Which of 10 crystals of four elements has an elastic constant C11 of 180.3 GPa, within 9.0 GPa? To answer this, PET-OMat-S calculations are run in UPET on one candidate after another. For each candidate, the mean nearest-neighbour distance is already known from earlier calculations. These values are listed below.

```
candidate	structure	mean nearest-neighbour distance (Å)
KSnAsCl2	P-6m2	2.801
HfTi2NbO8	P422	1.938
MnCrInCu	P4mm	2.680
Li2IrOsO6	R-3	1.926
AlB3As2P2	R3m	2.062
MnCrBiP	P3m1	2.498
ZrHfAlNi	F-43m	2.833
NaCdCuTe2	P-4m2	2.861
Mn5HgTe4Se2	P3m1	2.664
Be2Cd3TeS4	I-4m2	2.374
```

The choice was guided by a trend seen in earlier results for crystals of four elements, namely that a larger mean nearest-neighbour distance mostly comes with a lower elastic constant C11.

Starting with KSnAsCl2, the calculated elastic constant C11 is 23.7 GPa.

With the result too low, Be2Cd3TeS4 is chosen next for its smaller mean nearest-neighbour distance of 2.374 Å. It gives 87.2 GPa.

Since the result lies below the target, the next candidate should have a smaller mean nearest-neighbour distance. This is AlB3As2P2, with 2.062 Å, and its calculation gives 186.0 GPa.

Since this lies within the tolerance, the crystal in question is the one sought, and the search stops after three runs.